This search looked for the biaxial strain in the (001) plane that brought the in-plane stress of LaAlO3 (cubic perovskite) to -8.103 GPa, within 0.800 GPa, using PET-MAD-S 1.6 calculations in UPET. The calculations could be set up only at the following settings: -2, -1, +1 and +2 %.

The starting point was +1 %, where the value came out as 3.635 GPa. The last value was too high. The next setting, -1 %, was taken from the side indicated by the fact that more stretching needs more tensile stress, and the run gave -4.003 GPa. The straight line through the two latest points met the target at about -2.1 %. At -2 %, the nearest available setting, the result was -8.498 GPa. That value was close enough to -8.103 GPa, and the search stopped there, having taken three runs.

The following table records every run described above, in order of execution.

| strain (%) | in-plane stress (GPa) |
|---|---|
| 1 | 3.635 |
| -1 | -4.003 |
| -2 | -8.498 |